The target is a band gap of 1.68 eV for W2MoSeS5 (single layer), with a tolerance of 0.01 eV. The setting varied is the strain along a shortest lattice vector under uniaxial stress. Each run uses GFN1-xTB in tblite. Calculations are available only at -1, -0.5, 0, +0.5 and +1 %.

A first calculation at 0 % yields 1.71 eV.
This value is too high. One run does not show which way to go. A second run is therefore made at +1 %. It gives 1.65 eV.
A straight line through the last two runs reaches the target at about +0.50 %. The nearest available setting is +0.5 %. It gives 1.68 eV.
The result at +0.5 %, 1.68 eV, meets the target. No further run is needed.